Which of 14 crystals that contain chromium has a formation energy of -1.5997 eV/atom, within 0.0900 eV/atom? We calculate the formation energy with r2SCAN in VASP 6.6.1, one candidate at a time. The following table collects the mean nearest-neighbour distance of the candidates, as earlier calculations give it.

```
candidate	structure	mean nearest-neighbour distance (Å)
YCrO3	Pnma	2.04
Cr4CdCoO8	F-43m	2.00
CrMoP2	P-6m2	2.37
Cr3Pt	Pm-3n	2.38
Ta3Cr5	P4/mmm	2.57
Nb2CrMoN2	P2_1/m	2.12
CrN	WC type	2.01
Cr3NiAs4	P-3m1	2.52
CrSeO6	P4/mmm	1.78
ZrHfCrN3	P3m1	2.18
MnCr3GaIn	P4mm	2.47
CrW2MoO12	Imm2	1.77
LaCr2B6	Immm	1.99
Cr4BC	I422	2.15
```

To choose among the candidates, the search uses what earlier results show for crystals that contain chromium, namely that a larger mean nearest-neighbour distance mostly comes with a higher formation energy.

A first calculation for Cr3NiAs4 yields -0.3546 eV/atom. A smaller mean nearest-neighbour distance should bring the value down, so we try ZrHfCrN3 (2.18 Å) and find -1.5672 eV/atom. This value meets the target of -1.5997 eV/atom, so the search has found its crystal.